**Finding the pressure that gives Re (hcp) the wanted lattice parameter a**

The aim here is to find the pressure at which Re (hcp) has a lattice parameter a of 2.738 Å, within 0.002 Å. The calculations use r2SCAN in GPAW. Runs exist for 0, 5, 10 and 15 GPa and for no other settings.

A first calculation at 0 GPa comes out at 2.751 Å. So far the result is too high. We know that pressure usually shortens the lattice parameters, so the search moves to 10 GPa. That run gives 2.728 Å.

A straight line through the last two runs reaches the target at about 5.7 GPa. The nearest available setting is 5 GPa, which gives 2.739 Å. That is within the tolerance, so the search stops here.